## Selecting from crystals that contain cadmium by formation energy

Which of 10 crystals that contain cadmium has a formation energy of -0.990 eV/atom, within 0.080 eV/atom? We calculate the formation energy one candidate at a time with MACE-MPA-0 in MACE 0.3.16. We start from the mean nearest-neighbour distance of the candidates, as found in earlier calculations.

| candidate | mean nearest-neighbour distance (Å) |
|---|---|
| CaCdC2O6 (R-3) | 1.51 |
| MgCdO2 (Pmmn) | 2.17 |
| CaZn5CdPt5 (P3m1) | 2.67 |
| Li6ZnCd (R-3m) | 2.80 |
| InCd2PO2 (I4/mmm) | 2.33 |
| Mg2Zn3CdO6 (C2) | 2.01 |
| Cd6Sb3As (R-3m) | 2.84 |
| Al2CdSO3 (R-3m) | 2.07 |
| Ca3In3CdPb (R-3m) | 3.36 |
| CdCu2Sn (P-6m2) | 2.62 |

Among crystals that contain cadmium, a larger mean nearest-neighbour distance has mostly gone with a higher formation energy in earlier results. We use this to pick candidates.

Our first calculation, for CdCu2Sn, yields 0.071 eV/atom. The result is above the target. Next is Al2CdSO3, with a smaller mean nearest-neighbour distance of 2.07 Å, giving -2.028 eV/atom. By a linear estimate the target lies at a mean nearest-neighbour distance of about 2.34 Å. InCd2PO2 (2.33 Å) is the nearest candidate left and gives -0.554 eV/atom. A linear estimate from the last two points suggests a mean nearest-neighbour distance near 2.25 Å. Of those left, MgCdO2, at 2.17 Å, comes closest and yields -1.935 eV/atom. The search closes here with no crystal found. Based on the results and the search rule, the wanted crystal should have a mean nearest-neighbour distance between 2.17 Å and 2.33 Å. No remaining candidate lies there, and the nearest value came from InCd2PO2, with -0.554 eV/atom.